**Density across crystals that contain rhodium and the search for a target value**

The question here is which of 12 crystals that contain rhodium has a density of 6.1 g/cm³, within 0.3 g/cm³. The density is calculated with PBEsol in VASP, one candidate at a time.

The mean atomic mass of each candidate is already known and is listed below.

\begin{tabular}{lr}
\hline
candidate & mean atomic mass (u) \\
\hline
AlRhMo (Pmmm) & 75.3 \\
Al2RhRu (P2/m) & 64.5 \\
Co2PtRh (P2/m) & 104.0 \\
Ti2NiRh (P4/mmm) & 64.3 \\
CuRh (WC type) & 83.2 \\
RhIr3 (I4/mmm) & 169.9 \\
CrRh3 (Cu3Au type) & 90.2 \\
Ni2Cu2Rh (I4/mmm) & 69.5 \\
Al5CuRh2 (Pm) & 50.5 \\
Co2NiRh (Cmmm) & 69.9 \\
Ti5Al10Rh (P4mm) & 38.3 \\
NaTl2RhF6 (Fm-3m) & 64.9 \\
\hline
\end{tabular}

Earlier results for crystals that contain rhodium show that those with a higher mean atomic mass mostly have a higher density, so I used that to guide the choice. I started with RhIr3, which gave 20.3 g/cm³. The result lies above the target. The next candidate was Al5CuRh2, with a lower mean atomic mass of 50.5 u, and it gave 6.0 g/cm³. Since that is close enough to 6.1 g/cm³, this crystal is the one the search was meant to find, and the search ends after two runs.